# Which value of the share of La replaced by Y gives La2O3 (P-3m1) the required lattice parameter c

Here is a search problem. For La2O3 (P-3m1), at which share of La replaced by Y does the lattice parameter c come to 6.0361 Å within 0.0100 Å? The runs use PBEsol in the unnamed plane-wave code. Keep in mind that results can be obtained for 0, 25, 50, 75 and 100 % only, so those are the settings we can check.

At 50 %, the first calculation gives 5.9322 Å. That is too low. From one run we cannot tell which way to go, so we try 0 % next. It gives 6.0398 Å. This meets the target of 6.0361 Å within the tolerance, which took two runs in all. Interpolated between the calculated points, the exact value of 6.0361 Å falls near 1.7 %.